Which of 10 crystals of space group Amm2 has a maximum zone-centre phonon frequency without LO shift of 644.90 cm⁻¹, within 20.00 cm⁻¹, was determined by calculating the maximum zone-centre phonon frequency without LO shift of the candidates one by one with PBEsol in VASP. Earlier calculations provide the volume per atom for every candidate. These values are given below.

```
candidate  volume per atom (Å³)
KLaHf2O6                  13.64
KLaZr2O6                  14.03
Ga4SbP3                   22.09
TiGeO3                    11.99
SrCaTi2O6                 11.68
KLaTi2O6                  11.79
AlAgTe2                   30.34
TaSbO5                    13.81
HfTiGe2O6                 12.92
In8As5P3                  27.15
```

For crystals of space group Amm2, earlier results indicate that the maximum zone-centre phonon frequency without LO shift is mostly lower when the volume per atom is larger. This relation was applied in selecting the candidates. A value of 777.53 cm⁻¹ was obtained for the first candidate, SrCaTi2O6. A crystal with a larger volume per atom was required, since the result was too high. For KLaZr2O6, with 14.03 Å³, the calculation yielded 748.89 cm⁻¹. According to a linear estimate, the target corresponded to a volume per atom of about 22.56 Å³. The next candidate was Ga4SbP3 (22.09 Å³), which gave 355.24 cm⁻¹. The search was ended without a match after three runs. From the results obtained and the rule used to guide the search, the wanted crystal would be expected to have a volume per atom between 14.03 Å³ and 22.09 Å³, but none of the untried candidates falls within this interval. The closest value was found for KLaZr2O6, at 748.89 cm⁻¹.